### Screening crystals that contain aluminium by minimum direct gap

This search covers 11 crystals that contain aluminium. The goal is a minimum direct gap of 1.6 eV, within 0.1 eV. Each candidate is calculated in turn with r2SCAN in GPAW.

Earlier calculations give the mean nearest-neighbour distance for every candidate. They are listed here.

```json
[
  {"candidate": "AlGa2P3", "structure": "P3m1", "mean nearest-neighbour distance (Å)": 2.3705},
  {"candidate": "Al2CuAgTe4", "structure": "I-4", "mean nearest-neighbour distance (Å)": 2.6305},
  {"candidate": "AlTlS2", "structure": "P6_3/mmc", "mean nearest-neighbour distance (Å)": 2.6321},
  {"candidate": "BeAl2C2", "structure": "P-3m1", "mean nearest-neighbour distance (Å)": 2.0242},
  {"candidate": "Al3SbAs2", "structure": "I-4m2", "mean nearest-neighbour distance (Å)": 2.5101},
  {"candidate": "AlGa2P3", "structure": "I-4m2", "mean nearest-neighbour distance (Å)": 2.3708},
  {"candidate": "AlGaSbAs", "structure": "P3m1", "mean nearest-neighbour distance (Å)": 2.5162},
  {"candidate": "Al3As2P", "structure": "P3m1", "mean nearest-neighbour distance (Å)": 2.4150},
  {"candidate": "Al4SeC2S", "structure": "I-4", "mean nearest-neighbour distance (Å)": 2.0820},
  {"candidate": "Al2GaP3", "structure": "P3m1", "mean nearest-neighbour distance (Å)": 2.3710},
  {"candidate": "AlIn7As8", "structure": "Pmm2", "mean nearest-neighbour distance (Å)": 2.5916}
]
```

The choice of candidate relies on earlier results for crystals that contain aluminium. In those results, the minimum direct gap is mostly smaller where the mean nearest-neighbour distance is larger.

For AlIn7As8, the first candidate, the minimum direct gap is 0.3 eV.

The value falls short of the target. The search moves to a smaller mean nearest-neighbour distance. AlGa2P3 (P3m1) has 2.3705 Å and gives 2.4 eV.

A linear estimate from the last two results points to a mean nearest-neighbour distance near 2.4547 Å. The closest remaining candidate is Al3As2P (2.4150 Å). Its result is 2.7 eV.

The result for Al3As2P moved away from the target, against the rule of thumb. So the mean nearest-neighbour distance is not all that counts. The search goes on. Because the result was too high, the search turned to a larger mean nearest-neighbour distance. AlGaSbAs, with a mean nearest-neighbour distance of 2.5162 Å, gave 0.8 eV.

The last two results, joined by a straight line, suggest a mean nearest-neighbour distance of about 2.4736 Å. Al3SbAs2 is nearest among those left, at 2.5101 Å. It gives 1.6 eV.

This crystal is the one that was searched for.